The biaxial strain in the (0001) plane at which the volume per atom of ZrMoN2 (P-6m2) reaches 13.00 Å³, within 0.01 Å³, is sought by calculations with PBE in Quantum ESPRESSO 7.5. The available settings are limited to -0.5, 0, +0.5 and +1 %.

The first run, at 0 %, gives 12.89 Å³. The value obtained so far is too low. Since stretching a crystal usually gives it more volume, +1 % was run next, and 13.09 Å³ was obtained. A linear estimate from the last two runs places the target at about +0.55 %. The run is made at +0.5 %, the nearest available setting, and gives 12.99 Å³. This is within the tolerance, and the search ends after three runs.